Here the task is to find which pressure gives MgGeO3 (R32) a static permittivity of 11.8, within 0.1, and PBE calculations in VASP 6.6.1 do the work. What we have to work with is a fixed set of settings, namely 0, 2, 4 and 8 GPa.

The first run is at 0 GPa, and it comes out at 12.2.

The first run lay at the limit of the available settings, and its value is too high. Of the settings left, 2 GPa is taken next. The result is 11.8.

That is close enough, and with two runs made the search is finished.